### Setting the volume per atom of Si (diamond) by variation of biaxial strain in the (001) plane

Calculations with Stillinger-Weber, performed in LAMMPS, were used to establish at which biaxial strain in the (001) plane the volume per atom of Si (diamond) came to 20.47 Å³ within a tolerance of 0.04 Å³. Only the settings -1.2, 0, +1.2 and +2.4 % were accessible to the calculations.

Starting at −1.2 %, the calculation gave a value of 19.78 Å³. The current value was too low, and because stretching a crystal usually gives it more volume, the search turned to the side this implied. At +1.2 % the result was 20.26 Å³.

A linear estimate put the target at approximately +2.2 %. The closest setting that could be used was +2.4 %, where the result was 20.49 Å³. This met the target of 20.47 Å³ within the tolerance, and no further runs were made.

The runs were made in the order shown in the table below.

\begin{tabular}{lr}
\hline
strain (\%) & volume per atom (Å³) \\
\hline
-1.2 & 19.78 \\
1.2 & 20.26 \\
2.4 & 20.49 \\
\hline
\end{tabular}